Searching indium-doped crystals for a given substitution energy

This section looks for one among 9 indium-doped crystals with a substitution energy of 1.31 eV, within 0.20 eV. Candidates are calculated one at a time with r2SCAN+D4 in the unnamed plane-wave code.

For each candidate, the change in volume per atom is already known from earlier calculations. The following table gives these values.

| candidate | crystal structure | defect | change in volume (%) |
|---|---|---|---|
| Cs2TeCl6 | Fm-3m | In-doped, cell of 36 atoms | -1.481 |
| SiS2 | I-42d | In-doped, cell of 48 atoms | 1.296 |
| LiAl | Fd-3m | In-doped, cell of 32 atoms | 2.654 |
| AlGaBAs3 | P3m1 | In-doped, cell of 54 atoms | 0.989 |
| Zn3Cd2Se4S | R3m | In-doped, cell of 40 atoms | 0.956 |
| Zn7TeSe2S4 | R3m | In-doped, cell of 42 atoms | 2.064 |
| Sr2Cu3O5 | Cmmm | In-doped, cell of 40 atoms | 2.040 |
| SiC | P6_3mc | In-doped, cell of 32 atoms | 3.184 |
| ZnSiN2 | Pna2_1 | In-doped, cell of 32 atoms | 3.058 |

Earlier results for indium-doped crystals show that those with a larger change in volume per atom mostly have a higher substitution energy. This guides the choice.

The first calculation is for In-doped SiS2. Its substitution energy is 1.89 eV. This is too high. So the next candidate should have a smaller change in volume per atom. It is In-doped Zn3Cd2Se4S, with a change in volume per atom of 0.956 %. It gives 1.24 eV. The value is close enough to 1.31 eV. This crystal is therefore the answer.